At what strain along [001] under uniaxial stress does the volume per atom of LuScTa2O8 (P2) reach 12.53 Å³, to within 0.01 Å³? We answer this with calculations using PBE in VASP 6.6.1. It should be borne in mind that the computations are limited to 0, +0.75, +1.5 and +2.25 %.

We begin at +1.5 % and obtain 12.49 Å³. As the current value is too low and stretching a crystal usually gives it more volume, the search moves to +2.25 %. This gives 12.53 Å³. This is within the tolerance, so the search stops here.